## A survey of crystals of space group P-3m1 for a chosen maximum zone-centre phonon frequency without LO shift

We seek, among 9 crystals of space group P-3m1, a crystal whose maximum zone-centre phonon frequency without LO shift equals 513.3 cm⁻¹ to within 20.0 cm⁻¹, calculating the maximum zone-centre phonon frequency without LO shift of each candidate in turn with VASP using r2SCAN.

For each of the candidates, the bulk modulus has already been calculated in earlier work, and these values are collected in the table below.

| candidate | bulk modulus (GPa) |
|---|---|
| SrSi2Ge2 | 52.13 |
| Mg3Sb2 | 46.49 |
| CaMg2N2 | 112.07 |
| Sc2AlN3 | 228.00 |
| Sn3SeS2 | 56.50 |
| Mg3As2 | 59.37 |
| YbMg2Sb2 | 45.88 |
| Mg3Bi2 | 41.36 |
| GaInCu2O4 | 153.31 |

Among crystals of space group P-3m1, earlier results indicate that a higher bulk modulus mostly goes together with a higher maximum zone-centre phonon frequency without LO shift, which served as a guide in selecting the next candidate.

The first calculation, for Mg3Bi2, returns 241.0 cm⁻¹.

As the result falls short of the target, the search turns to a crystal with a higher bulk modulus, namely CaMg2N2 (112.07 GPa), and obtains 521.0 cm⁻¹.

The crystal thus satisfies the requirement, and the search concluded after two runs.